TiC (rock salt): finding the right strain along [001] under uniaxial stress for a target transverse strain

So for TiC (rock salt), we're looking for the strain along [001] under uniaxial stress where the transverse strain comes out at 0.378 %, within 0.040 %. The runs are PBE, done in VASP. We can't pick any setting we like. We can run at -2, -1, +1 and +2 %, and only there.

Start with +1 %. It comes out at -0.192 %. Right now we are too low. Here is the physics: a crystal that is stretched in one direction usually shrinks across it. That points to -2 %. The result is 0.402 %. Close enough to 0.378 %. We can stop.